We look for the biaxial strain in its plane at which TiBr3 (single layer) has a mean nearest-neighbour distance of 2.5306 Å, within 0.0008 Å. All runs use LDA in VASP. The available settings are limited to -1.5, -0.75, 0, +0.75 and +1.5 %.

At 0 %, the first run gives 2.5272 Å. The value so far is too low. Since stretching a crystal usually moves its atoms apart, the next run used +1.5 %, which gave 2.5343 Å. A linear estimate from the last two runs puts the target near +0.72 %. We run at +0.75 %, the closest available setting, and get 2.5308 Å. This is within tolerance of the target, so the search ends.

The runs described above are collected below in the order they were carried out.

```
strain (%)	mean nearest-neighbour distance (Å)
0	2.5272
1.5	2.5343
0.75	2.5308
```